The aim is to determine the pressure for which CaGa2P2 (P6_3/mmc) attains a volume per atom of 20.25 Å³, within a tolerance of 0.04 Å³. The calculations are carried out in UPET with PET-OMAD-S. Calculations are available only at the following settings: 0, 1, 2 and 3 GPa.

The first run, at 0 GPa, gives 20.54 Å³.

So far the result is too high. It is known that pressure lowers the volume per atom. The search therefore moves to 1 GPa, which yields 20.24 Å³.

With this result inside the tolerance, the search is complete after two runs.